The question is which strain along [100] under uniaxial stress brings the uniaxial stress of TaWMo (Fmm2) to 7.160 GPa, within 0.800 GPa. Each run uses EAM in LAMMPS. The search is limited to runs at -3, -1.5, +1.5 and +3 %.

The search starts at +1.5 % and gets 3.861 GPa.

So far the result is too low, and more stretching needs more tensile stress. The search therefore moves to +3 %: 7.235 GPa.

That is close enough to 7.160 GPa, within tolerance, so no further run is made.

Interpolating between runs puts exactly 7.160 GPa at about +2.97 %.